Here is the question. Which of these 10 films that contain arsenic has an electron affinity of 4.143 eV, within 0.040 eV? We calculate the electron affinity one candidate at a time, with PBEsol+D3(BJ) in GPAW. All structures had already been relaxed with r2SCAN. The values here were calculated on those structures. Here is the band gap of each candidate. We know these from earlier calculations.

| candidate | crystal structure | film | band gap (eV) |
|---|---|---|---|
| Ga3Sb2As(100) | I-4m2 | 4.2 Å | 0.843 |
| AlGa2As2P(010) | Cm | 5.9 Å | 0.347 |
| Al2SbAs(11-20) | R3m | 10.5 Å | 0.533 |
| Ga2AsP(11-20) | R3m | 7.8 Å | 1.139 |
| AlGaInAs3(10-10) | P6_3mc | 10.6 Å | 0.823 |
| Al2GaAs2P(11-20) | P3m1 | 5.9 Å | 0.408 |
| In3As2P(100) | I-4m2 | 8.5 Å | 0.908 |
| Ga5As4P(100) | Imm2 | 7.9 Å | 1.088 |
| CdGeAs2(110) | I-42d | 6.3 Å | 0.499 |
| InAs(11-20) | wurtzite | 4.3 Å | 1.775 |

Earlier results for films that contain arsenic show a trend. Those with a larger band gap mostly have a smaller electron affinity. We use this to guide the choice. We start with CdGeAs2(110). The result is 4.619 eV. The value is above the target. Next comes a crystal with a larger band gap: Ga3Sb2As(100), at 0.843 eV. Its result is 3.870 eV. The last two results define a straight line. That line reaches the target near a band gap of 0.718 eV. So we take AlGaInAs3(10-10), at 0.823 eV, and get 4.055 eV. Below target. We go to Al2SbAs(11-20), with its smaller band gap of 0.533 eV, and get 4.486 eV. Let me write down the range: 0.533 eV to 0.823 eV. That is where the band gap of the crystal we want should fall, given the rule and the results so far. Next to it go the untried candidates. None of them fits inside the range. The search closes after four runs, with AlGaInAs3(10-10) nearest at 4.055 eV.